Exercise: at which biaxial strain in the (010) plane does the mean nearest-neighbour distance of Ti3VSi2Ge2 (Pm) reach 2.5114 Å, within 0.0020 Å? Calculations with vdW-DF-cx in SIESTA 5.4.2 answer this. We may compute the crystal at -2.4, -1.2, 0, +1.2 and +2.4 % and at no other setting.

We begin at 0 % and obtain 2.4987 Å.

The value is too low. We know that stretching a crystal usually moves its atoms apart, so +2.4 % is the setting to try, and it yields 2.5165 Å.

A straight line through the last two runs reaches the target at about +1.7 %. The nearest available setting is +1.2 %, which gives 2.5104 Å.

This is within the tolerance, and the search stops here, after three runs.